### Which strain along [001] under uniaxial stress yields the wanted volume per atom in Cs2InAgF6 (Fm-3m)

Which strain along [001] under uniaxial stress gives Cs2InAgF6 (Fm-3m) a volume per atom of 18.51 Å³? A deviation of up to 0.02 Å³ is accepted. The volume per atom is calculated with PBEsol in GPAW 26.7.0. Calculations can be done for -3, -1.5, 0, +1.5 and +3 % and for no other setting.

At -1.5 %, the result is 18.23 Å³. The result is too low, and stretching a crystal usually gives it more volume. So 0 % is the next setting. It yields 18.30 Å³. By a linear estimate, the target lies at about +4.5 %. The closest available setting is +3 %, and it gives 18.50 Å³. With 18.50 Å³, the run at +3 % meets the target of 18.51 Å³. In total, three runs were needed.